# The strain along [010] under uniaxial stress at which GaIn2Sb2As (Imm2) attains a given mean nearest-neighbour distance

Calculations with PBE in SIESTA 5.4.2 serve to find the strain along [010] under uniaxial stress at which the mean nearest-neighbour distance of GaIn2Sb2As (Imm2) equals 2.6807 Å within 0.0006 Å. No settings other than 0, +0.75, +1.5 and +2.25 % were accessible to the calculations.

At +0.75 %, the first run yields 2.6766 Å. It is known that stretching a crystal usually moves its atoms apart. As the current value is too low, the next run uses +1.5 % and gives 2.6807 Å. The result meets the target of 2.6807 Å within the tolerance, so the search stops here.